**Tuning the volume per atom of MgTaNbO6 (P-42_1m) by strain along [001] under uniaxial stress**

Which strain along [001] under uniaxial stress gives MgTaNbO6 (P-42_1m) a volume per atom of 11.716 Å³, within 0.006 Å³? Runs with MACE-MPA-0 in MACE are used to find it. Runs are available only at -2.4, -1.6, -0.8 and 0 %.

The search starts at -0.8 %. The result is 11.802 Å³.

The last result was too high. The next setting was chosen on the side indicated by a known effect. That effect is that stretching a crystal usually gives it more volume. With -1.6 %, the value is 11.761 Å³.

A linear estimate from the last two runs puts the target near -2.48 %. The closest setting is -2.4 %, which gives 11.720 Å³.

This value lies close enough to the target of 11.716 Å³. The search is complete.